We want to find the pressure at which AlRh (CsCl type) has a lattice parameter a of 3.0100 Å, give or take 0.0030 Å. The runs use PBE in SIESTA. For this question the available settings are 0, 3, 6 and 12 GPa. Intermediate values cannot be run.

A first run at 3 GPa yields 2.9930 Å. The result so far is too low, and pressure usually shortens the lattice parameters. On that basis the search continues with 0 GPa, which returns 3.0084 Å. This is within the tolerance, so the search ends here.